For TiO2 (Pbca), we search for the biaxial strain in the (001) plane that gives a mean nearest-neighbour distance of 1.8778 Å within 0.0010 Å, using MACE-MPA-0 in MACE. For this question, the data set offers runs at -1.2, 0, +1.2 and +2.4 % and nowhere else.

The first run, at +1.2 %, gives 1.8913 Å. So far the result is too high. Because stretching a crystal usually moves its atoms apart, the next run uses 0 % and obtains 1.8843 Å.

A linear estimate from the last two runs puts the target near -1.1 %. We run at -1.2 %, the closest setting available, and obtain 1.8782 Å. This value falls within the tolerance of the target, so the search ends here after three runs.